### How to find the biaxial strain in the (001) plane that gives VGa (Cmcm) a wanted volume per atom

Here we search for the biaxial strain in the (001) plane that gives VGa (Cmcm) a volume per atom of 13.92 Å³, with a tolerance of 0.02 Å³, by running PBEsol calculations in the unnamed plane-wave code. Runs are available at -1.5, -0.75, 0, +0.75 and +1.5 % and at no other settings.

To begin, we try 0 %. The result is 13.71 Å³. A value that is too low can be corrected with some basic physics: stretching a crystal usually gives it more volume. So we move to +0.75 %. This gives 13.82 Å³. Drawing a straight line through the last two results, we expect the target near +1.43 %. We run at +1.5 %, the closest setting we can use, and get 13.91 Å³. That result is close enough to 13.92 Å³, and we can stop.